**Finding the biaxial strain in the (001) plane at which AlGa2SbP2 (Imm2) reaches a target density**

To find out at which biaxial strain in the (001) plane the density of AlGa2SbP2 (Imm2) equals 4.242 g/cm³ to within 0.005 g/cm³, a series of PBEsol calculations was run in the unnamed code. Only the settings -2.25, -1.5, -0.75 and 0 % were available for the runs.

At -2.25 %, the first calculation gives 4.351 g/cm³.

It is known that stretching a crystal usually lowers its density. As the current value was too high, this pointed towards -1.5 %, and that run returned 4.314 g/cm³.

Drawing a straight line through the last two results, the target would be reached at about -0.04 %. The closest setting available is 0 %, and it gives 4.244 g/cm³.

That is within the tolerance, so this run concluded the search.